This search aims to find which of 13 films with (11-20) faces reaches an electron affinity of 1.097 eV, to within 0.100 eV. The calculations use PBE+D3(BJ) in Quantum ESPRESSO 7.5, one crystal after another. The structures themselves were not optimized in this step but had already been relaxed with PBE. The table below gathers the band gap of each candidate, taken from earlier calculations.

\begin{tabular}{lrrr}
\hline
candidate & crystal structure & film & band gap (eV) \\
\hline
MgZnO2(11-20) & P3m1 & 4.9 Å & 2.214 \\
LaLuO3(11-20) & P3m1 & 7.5 Å & 2.822 \\
Na3BrCl2(11-20) & P-6m2 & 8.0 Å & 4.224 \\
MgZn4S5(11-20) & – & 8 Å, S at the surface & 2.650 \\
LiCl(11-20) & wurtzite & 7.9 Å & 5.862 \\
Ga2SbAs(11-20) & R3m & 8.5 Å & 0.764 \\
Mg2Zn8Te5S5(11-20) & – & 8 Å, Te at the surface & 2.273 \\
Zn2TeSe(11-20) & P3m1 & 6.3 Å & 2.055 \\
ZnSnN2(11-20) & R3m & 6.8 Å & 0.271 \\
CsLaNF(11-20) & R3m & 7.7 Å & 0.726 \\
Al4AsP3(11-20) & R3m & 5.9 Å & 0.375 \\
RbClO3(11-20) & R3m & 12.1 Å & 5.224 \\
MgSiN2(11-20) & R3m & 7.7 Å & 1.540 \\
\hline
\end{tabular}

For films with (11-20) faces, previous calculations show that those with a larger band gap usually have a smaller electron affinity, and the search makes use of this trend.

For Mg2Zn8Te5S5(11-20), the first crystal tried, the result is 3.332 eV. Being too high, the result points towards a larger band gap, so RbClO3(11-20) is tried next. Its band gap is 5.224 eV, and it yields 1.120 eV. The result sits close enough to the target to settle the matter, and the search ends with this crystal after two runs.